Screening crystals that contain molybdenum for a target Fermi velocity

Among 10 crystals that contain molybdenum, which one has a Fermi velocity of 6.7 ×10⁵ m/s to within 0.2 ×10⁵ m/s? I find out by calculating candidates one by one with LDA, in Quantum ESPRESSO 7.5. The mean atomic mass of each candidate is already known and is listed below.

```json
[
  {"candidate": "Nb2WMo (P2/m)", "mean atomic mass (u)": 116},
  {"candidate": "NbMo (R-3m)", "mean atomic mass (u)": 94},
  {"candidate": "W2Mo (P-3m1)", "mean atomic mass (u)": 155},
  {"candidate": "CoMo3 (Cmmm)", "mean atomic mass (u)": 87},
  {"candidate": "NiMoSi (half-Heusler)", "mean atomic mass (u)": 61},
  {"candidate": "HfMoC (P3m1)", "mean atomic mass (u)": 95},
  {"candidate": "CuMo3 (Cu3Au type)", "mean atomic mass (u)": 88},
  {"candidate": "TiMoN2 (P-3m1)", "mean atomic mass (u)": 43},
  {"candidate": "MoAs (NiAs type)", "mean atomic mass (u)": 85},
  {"candidate": "TiMo (R-3m)", "mean atomic mass (u)": 72}
]
```

The choice is guided by a trend seen earlier for crystals that contain molybdenum. Where the mean atomic mass is higher, the Fermi velocity is mostly higher as well.

1. Beginning with TiMoN2, I get 3.7 ×10⁵ m/s.
2. To bring the value up I take CuMo3, whose mean atomic mass of 88 u is higher. It yields 6.3 ×10⁵ m/s.
3. A straight line through the last two results puts the target at a mean atomic mass of about 95 u. Of the candidates left, HfMoC comes nearest with 95 u, and it gives 2.2 ×10⁵ m/s.
4. This goes against the rule: HfMoC lies further from the target than before. So mean atomic mass alone does not settle the matter, and I continue. To bring the value up I take W2Mo, whose mean atomic mass of 155 u is higher. It yields 8.0 ×10⁵ m/s.
5. To bring the value down I take Nb2WMo, whose mean atomic mass of 116 u is lower. It yields 6.8 ×10⁵ m/s.

With this result the crystal matches the target, and I stop.